The aim was to find the biaxial strain in the (0001) plane at which the density of Sc2Al2InN5 (R-3m) reached 5.048 g/cm³, within 0.020 g/cm³. Calculations with PET-MAD-S 1.6 in UPET were used to answer this. The workflow allowed runs at 0, +1.5, +3 and +4.5 % and at no other settings.

At +4.5 %, the first run gave 4.921 g/cm³. At this point the result was too low. It is known that stretching a crystal usually lowers its density. The search therefore moved to +1.5 %, which gave 5.165 g/cm³. The last two runs, joined by a straight line, pointed to about +2.9 %. At +3 %, the closest available setting, the result was 5.041 g/cm³. The result lay close enough to the target of 5.048 g/cm³, so the search stopped here.